Question: at which biaxial strain in the (001) plane does the density of TiTaN2 (P4/mmm) reach 10.23 g/cm³, within 0.02 g/cm³? The answer is obtained from PET-OMat-S calculations in UPET. Calculations are available only at 0, +1, +2 and +3 %.

An initial calculation at +3 % gives 9.94 g/cm³.

It is known that stretching a crystal usually lowers its density. As the value so far is too low, the search continued with +1 %. The result was 10.24 g/cm³.

This satisfies the tolerance for the target value 10.23 g/cm³, and the search ends after two runs.